Task: find the pressure that gives Ni5AuSn6 (R-3) a mean nearest-neighbour distance of 2.531 Å, within 0.003 Å. The answer comes from r2SCAN calculations done in the unnamed code. Runs can only be done at 0, 4, 8 and 12 GPa.

The first setting is 0 GPa, and it gives 2.553 Å. So far the result is too high. It is known that pressure usually brings the atoms closer together. This points to 8 GPa as the next setting, which gives 2.509 Å.

A straight line through the last two points crosses the target at about 4.0 GPa. Of the available settings, 4 GPa is nearest. It gives 2.530 Å. This is within the tolerance. The search is complete.